Using MACE-MPA-0 in MACE 0.3.16, we go through 12 point defects in crystals that contain oxygen one by one, looking for a defect formation energy of 2.452 eV within 0.300 eV.

The table below lists the outward shift of the neighbours for each candidate, taken from earlier calculations.

| candidate | crystal structure | defect | mean outward shift of neighbours (Å) |
|---|---|---|---|
| LaYAl2O6 | Imm2 | Y-on-La antisite, cell of 60 atoms | -0.041 |
| NbInSi2O8 | I-4m2 | Si vacancy (site 2 of 2), cell of 35 atoms | 0.064 |
| KLiTa2O6 | Pmm2 | O vacancy (next to 2 Ta), cell of 29 atoms | 0.056 |
| GeSn3O8 | C2/m | O vacancy (site 1 of 3), cell of 35 atoms | 0.074 |
| Mg5Cd2O7 | C2/m | O vacancy (site 4 of 4), cell of 41 atoms | -0.087 |
| SiGe2SnO8 | Cmm2 | O vacancy (next to 2 Ge and 1 Sn), cell of 23 atoms | -0.073 |
| AlIn2Cu3O6 | C2/m | Al-on-Cu antisite (4-fold site), cell of 36 atoms | -0.175 |
| SnPbO3 | R3c | Pb-on-Sn antisite, cell of 30 atoms | 0.082 |
| MgSiO3 | Pnma | O vacancy (3-fold site), cell of 39 atoms | 0.084 |
| Zr2CO | R-3m | C vacancy, cell of 27 atoms | 0.036 |
| HfTi3O8 | Cm | O vacancy (site 3 of 8), cell of 35 atoms | 0.184 |
| MgZnO2 | P-4m2 | Mg vacancy, cell of 31 atoms | 0.204 |

For point defects in crystals that contain oxygen, earlier calculations suggest that the outward shift of the neighbours and the defect formation energy tend to rise together: a larger outward shift of the neighbours mostly means a higher defect formation energy. That guides which candidate to try.

Our first calculation is for the O vacancy in MgSiO3 and gives 6.631 eV. Being too high, this points towards a smaller outward shift of the neighbours. The candidate the Y-on-La antisite in LaYAl2O6, with an outward shift of the neighbours of -0.041 Å, gives 0.207 eV. The linear estimate from the last two results is an outward shift of the neighbours of about 0.003 Å. We take the C vacancy in Zr2CO, at 0.036 Å the nearest one left, and get 2.647 eV. That fits the target of 2.452 eV, so this crystal is the answer.